This search goes through 13 films that contain yttrium until one reaches an ionisation energy of 3.5 eV within 0.1 eV. Calculations use PBEsol in the unnamed plane-wave code, one candidate at a time. The band gap of each candidate is known from earlier calculations:

```
candidate	crystal structure	film	band gap (eV)
Y2ZnNiO6(11-20)	R-3	10.9 Å	0.489
Y2ScGaN4(010)	Cm	8.1 Å	0.619
Y2O3(0001)	P-3m1	11.6 Å	4.196
SrYCoO4(100)	I4mm	3.7 Å	0.214
LaYO3(10-10)	R32	5.2 Å	2.318
Y2GaInN4(11-20)	R-3m	8.4 Å	0.797
YPO4(110)	I4_1/amd	9.7 Å	4.874
La3YO6(11-20)	P3m1	5.8 Å	2.551
YAlInN3(11-20)	P3m1	8.1 Å	0.842
YSc2N3(110)	I4/mmm	4.6 Å	0.283
YCN(010)	C2/m	7.4 Å	0.158
YGaO3(001)	C2/m	12.0 Å	1.849
BaY2NiO5(100)	Immm	3.7 Å	1.002
```

The choice of candidate follows a trend seen in earlier results for films that contain yttrium: a larger band gap mostly comes with a higher ionisation energy. First, YCN(010) is calculated, giving an ionisation energy of 2.9 eV. That is too low, so a crystal with a larger band gap comes next: Y2GaInN4(11-20), with a band gap of 0.797 eV. It gives 3.8 eV. Joining the last two results by a straight line gives a band gap of about 0.584 eV. Y2ScGaN4(010), with 0.619 eV, is nearest among those left and yields 3.4 eV. It is the crystal that was looked for, found after three runs.